Search over biaxial strain in the (0001) plane for a target density of MoS2 (P6_3/mmc)

Goal: a density of 4.87 g/cm³ (tolerance 0.03 g/cm³) for MoS2 (P6_3/mmc), by adjusting the biaxial strain in the (0001) plane. Method: PBE+D3(BJ) in VASP 6.6.1. Only the settings -3, -1.5, 0, +1.5 and +3 % are open to me for calculations.

I started at +1.5 % and obtained 5.01 g/cm³.

At this point the result is too high. I know that stretching a crystal usually lowers its density, so the next setting to try is +3 %. It gave 4.88 g/cm³.

The result lies within the tolerance of the target, so no further runs are needed.